### Which of the crystals of space group P3m1 meets a target shear modulus

Here the question is which of 10 crystals of space group P3m1 reaches a shear modulus of 45.90 GPa, within 1.00 GPa. We answer it by calculating one candidate after another with PBEsol+D3(BJ) in SIESTA. The table below collects the mean nearest-neighbour distance of every candidate, taken from earlier calculations.

| candidate | mean nearest-neighbour distance (Å) |
|---|---|
| AlIn5P6 | 2.49 |
| Al3P2N | 2.13 |
| MgSnN2 | 2.05 |
| Cd2HgTe3 | 2.77 |
| MgZnSe2 | 2.48 |
| InAlN2 | 1.95 |
| Ga3As2P | 2.40 |
| AlInAs2 | 2.49 |
| Al2PN | 2.02 |
| Ga2AsP | 2.37 |

Earlier results indicate that, within crystals of space group P3m1, the shear modulus is mostly lower where the mean nearest-neighbour distance is larger. This trend guides the selection.

The first candidate is Al2PN, and its shear modulus is 53.77 GPa.

Since the value is too high, the search moves to MgSnN2, whose mean nearest-neighbour distance is larger at 2.05 Å. Its result is 54.07 GPa.

Against expectation, MgSnN2 lands further from the target. The mean nearest-neighbour distance alone does not govern the result, so we keep searching. Since the value is too high, the search moves to Al3P2N, whose mean nearest-neighbour distance is larger at 2.13 Å. Its result is 48.86 GPa.

The value lies above the target, and Ga2AsP, with a larger mean nearest-neighbour distance of 2.37 Å, comes next. The calculation yields 46.50 GPa.

With this result, the search has found the crystal it looks for.